Calculations with PBEsol, run in VASP, are used to find the biaxial strain in the (001) plane at which Ta3Au (Pm-3n) has a density of 17.438 g/cm³ to within 0.040 g/cm³. Calculations are restricted to -0.75, 0, +0.75 and +1.5 %, with no values in between.

At 0 %, the first result is 17.713 g/cm³. Because stretching a crystal usually lowers its density, a value that is too high points towards +0.75 %. That setting yields 17.520 g/cm³.

The last step went the right way but not far enough, so the next run is at +1.5 %. It gives 17.329 g/cm³. Neither +0.75 % nor +1.5 %, adjacent among the available settings, lands within the tolerance of the target value, though 17.438 g/cm³ lies between their results. Closest: +0.75 %, giving 17.520 g/cm³. Interpolating linearly gives roughly +1.07 %.

Table of runs, in order of execution:

| strain (%) | density (g/cm³) |
|---|---|
| 0 | 17.713 |
| 0.75 | 17.520 |
| 1.5 | 17.329 |